We seek the thickness of a film with (100) faces for which the calculated minimum direct gap of SnO2 (rutile) equals 3.241 eV within 0.020 eV. All runs use HSE06 in VASP. The crystal structures were relaxed beforehand with PBEsol. Calculations are available only at the following settings: 4.8, 7.2, 9.5 and 11.9 Å.

Starting at 7.2 Å, the calculation gives 3.357 eV.

The value is too high. To learn which way it moves, a second run is made at 11.9 Å, and the result is 3.141 eV.

The target is bracketed by the runs at 7.2 Å and 11.9 Å. At 9.5 Å, in between, the result is 3.231 eV.

This agrees with the target of 3.241 eV to within the tolerance, which ends the search after three runs.